The search covers 8 crystals of four elements for a band gap of 1.563 eV ± 0.080 eV. Each candidate is calculated separately with PBE in GPAW.

Earlier calculations give the formation energy for each candidate:

```
candidate,structure,formation energy (eV/atom)
Li2NbPS6,R3,-0.6560
ReMoTe2S2,Imm2,-0.4891
KScHf2O6,P4/mmm,-2.8939
W2MoSi5Ge,P1,-0.2506
Y2Al5BN8,P3m1,-1.0193
Si2GeSnO8,Cmm2,-1.9950
Mg2SiSnN4,C2,-0.6814
K2Al2SO3,R-3m,-2.1449
```

Earlier results for crystals of four elements mostly pair a higher formation energy with a smaller band gap. The next candidate is chosen on that basis.

Starting with W2MoSi5Ge, the calculated band gap is 0.000 eV. The result is below target. Next is Si2GeSnO8, with a lower formation energy of -1.9950 eV/atom, giving 2.112 eV. The value is too high. Y2Al5BN8, whose formation energy is higher at -1.0193 eV/atom, gives 1.564 eV. The target is met within the tolerance, and this crystal ends the search.